Which of 12 sheets that contain bromine has an ionisation energy of 5.703 eV, within 0.060 eV? The ionisation energy is calculated for one candidate at a time with PBE+D3(BJ) in GPAW 26.7.0. The table lists the band gap of every candidate, taken from earlier calculations.

```
candidate,form,band gap (eV)
CdBr2,3 layers,2.967
CdHgBr4,single layer,2.313
NaLiNb2Br12,single layer,1.475
In2PBr,single layer,0.292
ZrBrN,"turned 180°, Br over Br",1.558
YBr3,3 layers,3.755
ZnCdBr4,2 layers,3.112
InBr3,single layer,2.930
Re3Te2Se2Br,2 layers,0.712
CaCdBr4,single layer,3.391
MgZnBr4,3 layers,3.431
AgSbBr4,single layer,1.424
```

Among sheets that contain bromine, a larger band gap has mostly gone with a higher ionisation energy in earlier results, and the search uses this.

Starting with YBr3, we obtain an ionisation energy of 7.359 eV. The result is above the target. We turn to Re3Te2Se2Br, whose band gap is smaller at 0.712 eV, and obtain 5.737 eV. That settles the search: this crystal is the one wanted.